I looked for the pressure that brings the density of HfSnO4 (P4/mmm) to 9.392 g/cm³, within 0.030 g/cm³, using LDA in SIESTA 5.4.2 and trying one setting after another. The settings open to us are 0, 4, 8 and 12 GPa, and no other values can be run.

At 8 GPa, the first calculation came out at 9.627 g/cm³.

The value so far was too high, and since pressure raises the density, the next setting had to lie on the side that corrects this. I chose 4 GPa, which gave 9.487 g/cm³.

Drawing a straight line through the last two results puts the target at roughly 1.3 GPa. The closest setting I could use was 0 GPa, and there the result was 9.339 g/cm³.

The search ended without a match. The target of 9.392 g/cm³ lies between the results for the neighbouring settings 0 GPa and 4 GPa, but neither comes within the tolerance. 0 GPa is the closer one, giving 9.339 g/cm³. Interpolating linearly between the two, the target would be reached at about 1.4 GPa.